We ask at which biaxial strain in the (100) plane the maximum zone-centre phonon frequency without LO shift of Al2CoNi (P4/mmm) reaches 410 cm⁻¹, within 2 cm⁻¹. We answer this with LDA calculations in CP2K 2026.2. Calculations are available only at -1.2, 0, +1.2 and +2.4 %.

At 0 %, the first calculation yields 399 cm⁻¹. The first value is too low. To learn which way to move, we run at +1.2 %. This gives 387 cm⁻¹. A linear estimate places the target near -1.1 %. The closest available setting is -1.2 %. The run gives 409 cm⁻¹. With this result inside the tolerance, the search stops.

The full sequence of runs is summarized below.

```
strain (%)  max. phonon at Γ, no LO shift (cm⁻¹)
0                                            399
1.2                                          387
-1.2                                         409
```